The goal is to find the biaxial strain in the (0001) plane that brings the mean nearest-neighbour distance of Zn3SeS2 (P3m1) to 2.389 Å, with a tolerance of 0.001 Å. Each run is a PBE calculation in VASP 6.6.1. The available runs cover 0, +1.5, +3 and +4.5 %, and no other settings.

Starting at 0 %, we obtain 2.382 Å.

We move to +3 %, since the value so far is too low and stretching a crystal usually moves its atoms apart. This run gives 2.396 Å.

A linear estimate based on the last two runs points to about +1.5 %. We take the nearest available setting, +1.5 %, which gives 2.389 Å.

This meets the target: at +1.5 % the result is 2.389 Å, after three runs in total.